Finding the thickness of a film with (11-20) faces that gives MgHgSe2 (R3m) the wanted band gap

Goal: find the thickness of a film with (11-20) faces at which the band gap of MgHgSe2 (R3m) is 1.459 eV, give or take 0.040 eV. The calculations are done with r2SCAN+D3(BJ) in VASP. Before these calculations, all structures were relaxed with r2SCAN. The available settings are 4.3, 6.4, 8.6 and 10.7 Å, and no others can be run.

The first result, at 8.6 Å, is 1.753 eV. That is too high, and from one run we cannot tell which way to go, so the second run is at 6.4 Å. It gives 1.764 eV.

Since that went the wrong way, the next run is at 10.7 Å, on the opposite side. It gives 1.482 eV. This falls inside the tolerance, so the search is finished.